**Reaching a target minimum direct gap in HfTiSiSnO8 (I-4m2) by adjusting the pressure**

The target is a minimum direct gap of 3.296 eV for HfTiSiSnO8 (I-4m2), with a tolerance of 0.020 eV. Runs with r2SCAN in the unnamed plane-wave code are made at different values of the pressure until it is met. Runs can be carried out at 0, 4, 8, 12 and 16 GPa, and at no other setting.

At 12 GPa, the first calculation gives 3.494 eV. The result lies above the target. A single run gives no direction, so the next run is at 4 GPa. This yields 3.304 eV. With this value the target is reached within the tolerance. The search is complete.